Finding the strain along [1-100] under uniaxial stress that gives Hf3Nb2N5 (R-3m) a target uniaxial stress

This search asks at which strain along [1-100] under uniaxial stress the uniaxial stress of Hf3Nb2N5 (R-3m) reaches 3.321 GPa, within 0.400 GPa. PBEsol calculations in VASP answer it. The data set contains runs at -1, -0.5, +0.5 and +1 % only.

We start at +0.5 % and obtain 1.777 GPa.
The value so far is too low. Since more stretching needs more tensile stress, the search moves to +1 %, which gives 3.428 GPa.
This lies within the tolerance, so the search stops.